Among 15 crystals of space group Fd-3m, which one has a minimum direct gap of 0.97 eV to within 0.10 eV? I find out by calculating candidates one by one with r2SCAN, in VASP.

I list the formation energy of each candidate as found in earlier calculations.

| candidate | formation energy (eV/atom) |
|---|---|
| Y2Ge2O7 | -2.91 |
| Os2Sb2O7 | -1.09 |
| Si2Sb2O7 | -1.97 |
| Sn3N4 | 0.04 |
| La2Hf2O7 | -3.95 |
| SnS2 | -0.50 |
| Sc2Sn2O7 | -2.69 |
| Zr3N4 | -1.82 |
| Ti2Sb2O7 | -2.32 |
| HfS2 | -1.82 |
| La2Zr2O7 | -3.87 |
| Si2Bi2O7 | -2.01 |
| Ge2Bi2O7 | -1.58 |
| Sc2Si2O7 | -3.41 |
| Si3N4 | -1.16 |

Earlier results for crystals of space group Fd-3m show that those with a higher formation energy mostly have a smaller minimum direct gap, and I use this to guide the choice.

The first candidate is SnS2, and its minimum direct gap comes out as 1.61 eV. Too high. I therefore pick Sn3N4, whose formation energy is higher at 0.04 eV/atom, and obtain 0.93 eV. With this result the crystal matches the target, and I stop.